This section asks what biaxial strain in the (010) plane brings the density of Nb3AsP2 (Cm) to 7.07 g/cm³. A tolerance of 0.01 g/cm³ applies, and the calculations use PBEsol in Quantum ESPRESSO 7.5. Runs can be carried out at -1, 0, +1 and +2 %, and at no other setting.

At 0 %, the first calculation gives 7.15 g/cm³.

Because stretching a crystal usually lowers its density, the search can respond to a value that is too high in a definite way. It continues with +1 %. That run gives 7.07 g/cm³.

This result is within the tolerance. No further run is needed.